At which strain along [0001] under uniaxial stress does the mean nearest-neighbour distance of Ga4As3P (R3m) reach 2.3897 Å, within 0.0020 Å? Calculations with PET-OMAD-S in UPET 0.3.1 are used to answer this. Calculations are available at -4.5, -3, -1.5 and 0 % and at no other settings.

Starting at 0 % gives a value of 2.4118 Å. So far the result is too high. It is known that stretching a crystal usually moves its atoms apart, and this points the search toward −3 %. The value there is 2.3892 Å. Since this falls within the tolerance, the search is complete. By interpolation between the runs, a value of exactly 2.3897 Å lies at about −2.93 %.